**A search over biaxial strain in the (110) plane for a target strain normal to the plane in Sc2AlN3 (I4/mmm)**

This protocol describes a search for the biaxial strain in the (110) plane at which the strain normal to the plane of Sc2AlN3 (I4/mmm) equals 0.699 % within 0.100 %. All runs use LDA in VASP 6.6.1. No settings other than -2.4, -1.2, +1.2 and +2.4 % can be used for a run.

The first run, at +2.4 %, gives -1.264 %.

Known from physics: a crystal that is stretched in a plane usually gets thinner across it. With the current value too low, the search moves to -1.2 % and obtains 0.703 %. The target is reached within the tolerance after two runs, and the search is complete.